**Which of the crystals that contain potassium has the wanted effective electron mass**

Search over 10 crystals that contain potassium. Target effective electron mass: 0.385 mₑ within 0.010 mₑ. Each candidate is a separate PBEsol calculation in VASP 6.6.1. The minimum direct gap of each candidate is known from earlier calculations. The table below lists them.

```
candidate  structure  minimum direct gap (eV)
KBaNbPbO6      F-43m                     1.46
K3TaO8         I-42m                     3.32
KAlAgF5         Pmmm                     3.19
KLaTaBiO6       P4mm                     1.51
K2TaBiO6       Fm-3m                     0.63
KLaZr2O6      P4/mmm                     3.18
KTlCl2         P-3m1                     3.53
K4Br2O        I4/mmm                     0.99
KYZr2O6       P4/mmm                     2.95
KLiTa2O6        Pmm2                     2.24
```

The search relies on earlier results for crystals that contain potassium. In these, the effective electron mass is mostly larger where the minimum direct gap is larger.

KTlCl2 is calculated first. It gives 0.436 mₑ.

Too high. So the next pick has a smaller minimum direct gap. K3TaO8, with 3.32 eV, gives 1.503 mₑ.

K3TaO8 went the wrong way. So the minimum direct gap alone does not decide the result. The search continues. To bring the value down, K2TaBiO6 is calculated (minimum direct gap 0.63 eV, smaller): 0.260 mₑ.

A straight line through the last two results puts the target at a minimum direct gap of about 0.90 eV. K4Br2O comes nearest among those left, at 0.99 eV. It gives 0.382 mₑ.

This crystal fits. The search is complete after four runs.